The question is at which biaxial strain in the (010) plane the static permittivity of HfSnO4 (Cmmm) reaches 16.53, within 0.10. Calculations with PBEsol in VASP answer it. Runs can be carried out at -0.8, 0, +0.8 and +1.6 % and at no other settings.

The first setting tried is 0 %. The calculation gives 16.95. The first value lies above the target. One run cannot tell which way to move. A second run at +0.8 % gives 17.76.

The direction was wrong. The next run goes the other way, to −0.8 %. It gives 16.47. This is within the tolerance of the target. The search stops here. By interpolation, the setting for exactly 16.53 is about −0.700 %.